For Li5NCl2 (R-3m), the pressure that gives a band gap of 1.89 eV, within 0.01 eV, is sought here with PBEsol in VASP. Calculations can be carried out only at the following settings: 0, 3, 6 and 12 GPa.

At 0 GPa, the first run gives 1.96 eV.

With the first run at the end of the available range and its result too high, all remaining candidates lie on one side. 6 GPa is tried next and gives 1.84 eV.

From a linear estimate through the last two runs, the target lies near 3.5 GPa. The run at 3 GPa, the closest available, gives 1.89 eV.

This meets the target of 1.89 eV within the tolerance, and no further runs are needed after three runs.